Here the question is which of 16 crystals that contain bismuth reaches an effective electron mass of 0.53 mₑ, give or take 0.03 mₑ. The effective electron mass is computed for one candidate at a time, with LDA in GPAW. The table below gives the minimum direct gap for each candidate, taken from earlier calculations.

\begin{tabular}{lrr}
\hline
candidate & structure & minimum direct gap (eV) \\
\hline
BiIO & P4/nmm & 1.8 \\
KBiS2 & R-3m & 1.6 \\
BaLiBi & P-6m2 & 0.3 \\
NbRuBi & half-Heusler & 1.5 \\
Cs2NaBiF6 & Fm-3m & 5.2 \\
CsBiS2 & R-3m & 1.5 \\
BiClO & P4/nmm & 2.9 \\
Cs2LiBiCl6 & P4/mmm & 1.2 \\
NaBiSe2 & R-3m & 1.1 \\
ZnAlBiS4 & I-4 & 1.8 \\
LiBiSe2 & R-3m & 0.8 \\
Bi2O3 & Fd-3m & 2.6 \\
CaLiBi & half-Heusler & 1.7 \\
CaMg2Bi2 & P-3m1 & 0.7 \\
BaLiBi & P6\_3/mmc & 0.5 \\
BiTeF & P6\_3mc & 1.3 \\
\hline
\end{tabular}

The choice is guided by earlier results for crystals that contain bismuth, in which a larger minimum direct gap mostly goes with a larger effective electron mass.

1. The first candidate is KBiS2, and its effective electron mass comes out as 0.23 mₑ.
2. This is too low, so we move to a crystal with a larger minimum direct gap: Bi2O3, with 2.6 eV. It gives 0.53 mₑ.

That is within the tolerance, so the search ends with this crystal.